This search finds the biaxial strain in the (0001) plane for which Hg2AsI (R3m) reaches an in-plane stress of −1.35 GPa, with a tolerance of 0.10 GPa. Runs use PET-MAD-S 1.6 in UPET 0.3.1. The answer must come from runs at -1.6, -0.8, +0.8 and +1.6 %, since these are the only settings that can be computed.

The first run, at +1.6 %, gives 1.21 GPa.

The value is too high. Since more stretching needs more tensile stress, the next run uses +0.8 %, which gives 0.60 GPa.

A straight line through the last two runs reaches the target near −1.76 %. The nearest available setting, −1.6 %, gives −1.36 GPa.

This is close enough to −1.35 GPa. The search is complete.